We look among 12 crystals that contain ruthenium for one with a density of states near the Fermi level of 0.922 states/eV per atom, to within 0.040 states/eV per atom. Each candidate is calculated separately with WC in Elk. The structures used here were first relaxed with PBEsol. The tabulated values were then calculated on those fixed structures.

The candidates and their known mean atomic mass are listed below.

```
candidate              mean atomic mass (u)
Al2Ru (antifluorite)                     52
TaNbRu2 (P4/mmm)                        119
Nb2CuRu (I4/mmm)                         88
BaRu2Sb2S (P4/mmm)                      103
RuSiGe (half-Heusler)                    67
NbAlRu2 (P4/mmm)                         81
TiNiPtRu (P4mm)                         101
NiRu5 (P-6m2)                            94
RuSi2 (fluorite)                         52
NiRu (P4/mmm)                            80
TaRu (CsCl type)                        141
Al2CoRu (P4/mmm)                         53
```

We rely on a trend seen earlier for crystals that contain ruthenium: where the mean atomic mass is higher, the density of states near the Fermi level is mostly higher as well. This helps decide which candidate comes next. Run 1: Nb2CuRu, giving 0.766 states/eV per atom. The result falls short, so we pick TiNiPtRu, with a higher mean atomic mass of 101 u. Its result is 1.069 states/eV per atom. The last two results, joined by a straight line, indicate a mean atomic mass of about 95 u. The next candidate is therefore NiRu5, whose mean atomic mass of 94 u is closest, and the calculation gives 0.945 states/eV per atom. This crystal falls within the tolerance of the target, so the search ends with it.